## Finding the share of Cd replaced by Mg that gives CdO (wurtzite) the wanted density

This part concerns CdO (wurtzite). Using PBEsol calculations in VASP 6.6.1, I search for the share of Cd replaced by Mg at which its density is 4.11 g/cm³, give or take 0.20 g/cm³. My runs are restricted to 0, 25, 50, 75 and 100 %.

I started at 25 %, which gives 5.80 g/cm³. This is too high. One run does not tell me which direction to go, so I made a second run at 50 %, which gives 4.99 g/cm³.

A straight line through the last two runs reaches the target at about 77 %. The nearest available setting is 75 %, which gives 4.00 g/cm³. This is within the tolerance, so I stopped the search after three runs.